So, for NbP (I4_1md), we're looking for the strain along [001] under uniaxial stress where the density comes out at 6.69 g/cm³, within 0.01 g/cm³. Each run is a PBEsol calculation in VASP. Here the choice is fixed in advance: a run is possible at -2, -1, 0, +1 and +2 % and at no other setting.

At +2 %, the first calculation comes out at 6.56 g/cm³.

With the value too low, and given that stretching a crystal usually lowers its density, the next setting to try is +1 %. It gives 6.59 g/cm³.

A straight line through the last two runs hits the target at about -2.3 %. The nearest available setting is -2 %, and there we get 6.69 g/cm³.

Close enough to 6.69 g/cm³, and the search ends after three runs.